Target: minimum direct gap of 0.579 eV (tolerance 0.050 eV). Candidates: 11 crystals that contain germanium. Method: LDA, Elk, one candidate per run. Structure relaxation was carried out with r2SCAN+rVV10 prior to the calculations reported here. The following table lists the known mean atomic mass of each candidate.

| candidate | mean atomic mass (u) |
|---|---|
| Ge2Sn2Te3Se (Pm) | 105.56 |
| GeO (P4/nmm) | 44.31 |
| GeH (P-3m1) | 36.82 |
| Ge2As2Te5 (P-3m1) | 103.68 |
| Ge2Sb2Te5 (P-3m1) | 114.09 |
| Sc2Ge2O5 (P-3m1) | 35.02 |
| Ge2SeS (Pmn2_1) | 64.07 |
| GeSnO2 (P4/nmm) | 55.83 |
| Lu2Ge2O5 (P-3m1) | 63.91 |
| GeC (P6_3/mmc) | 42.32 |
| GeSiC2 (P-6m2) | 31.18 |

The choice of the next candidate follows a trend seen in earlier results for crystals that contain germanium: a higher mean atomic mass mostly comes with a smaller minimum direct gap.

1. GeH is calculated first. Result: 0.791 eV.
2. Too high. Next candidate with a higher mean atomic mass: GeC (42.32 u), result 0.553 eV.

The crystal sought has been found, after two runs.